Out of 9 crystals that contain magnesium, which has a minimum direct gap of 0.94 eV, within 0.08 eV? I computed candidates one after another with PBEsol in VASP 6.6.1.

Each candidate's mean atomic mass is known in advance:

| candidate | mean atomic mass (u) |
|---|---|
| Mg4HfTiO8 (C2/m) | 32.3 |
| Mg2Cd3TeS4 (I-4m2) | 64.2 |
| MgCl2 (Pnnm) | 31.7 |
| Mg3CdSn2O8 (Imm2) | 39.3 |
| MgZnO2 (Pc) | 30.4 |
| Mg2SiSnO6 (Cc) | 29.1 |
| Mg8Se5S3 (R3m) | 42.8 |
| Mg2Zn3Cd3O8 (P3m1) | 44.4 |
| Mg6Te3Se2S (Pm) | 59.9 |

Going by past results for crystals that contain magnesium, those with a higher mean atomic mass mostly show a smaller minimum direct gap, and the candidate is chosen accordingly. The first candidate is Mg4HfTiO8, with a minimum direct gap of 3.01 eV. Too high. A higher mean atomic mass should help, so Mg6Te3Se2S (59.9 u) comes next and yields 1.90 eV. Above the target. A higher mean atomic mass is tried with Mg2Cd3TeS4 (64.2 u), which gives 0.96 eV. It matches 0.94 eV, which ends the search after three runs.